At which biaxial strain in the (001) plane does the minimum direct gap of CsTlCl3 (Fm-3m) reach 1.43 eV, within 0.01 eV? This is answered by calculations with rev-vdW-DF2 in VASP 6.6.1. All calculations start from structures that were relaxed earlier with r2SCAN. The possible settings for a run are limited to -3, -2, -1 and 0 %, so the answer has to be found among these values.

We begin at 0 %, which yields 1.55 eV. The value obtained at the extreme setting used first is too high. This leaves only the settings on one side to be examined, beginning with −2 %, for which the calculation gives 1.43 eV. The deviation from the target is now within the tolerance. The search therefore ends after two runs.